This memo records a search among 10 crystals that contain nitrogen for a band gap of 4.448 eV within 0.200 eV, calculating one candidate at a time with r2SCAN+rVV10 in VASP 6.6.1. Structural relaxation was done separately, with r2SCAN, prior to these calculations.

The table below gives the mean atomic mass of every candidate, which is known beforehand.

| candidate | structure | mean atomic mass (u) |
|---|---|---|
| Sr3Si6N2O12 | P-3 | 28.32 |
| Hf2NbN3 | Cmcm | 81.98 |
| Ta2NbN3 | P-6m2 | 82.80 |
| HfMoN2O2 | C2/m | 55.74 |
| ScInN2 | I4_1/amd | 46.95 |
| Ta6CN2 | P312 | 125.08 |
| TaVCN | P4/mmm | 64.48 |
| TaW5CN5 | P3m1 | 98.52 |
| YZn2InSi2N6 | P1 | 39.56 |
| Al3B5N8 | P3m1 | 15.44 |

Within crystals that contain nitrogen, earlier results link a higher mean atomic mass to a smaller band gap in most cases. The selection relies on this. Candidate 1: Hf2NbN3. Result: 0.000 eV. Since the value falls short of the target, Al3B5N8 is chosen next for its lower mean atomic mass of 15.44 u. Result: 4.485 eV. This crystal is the one sought. The search is complete.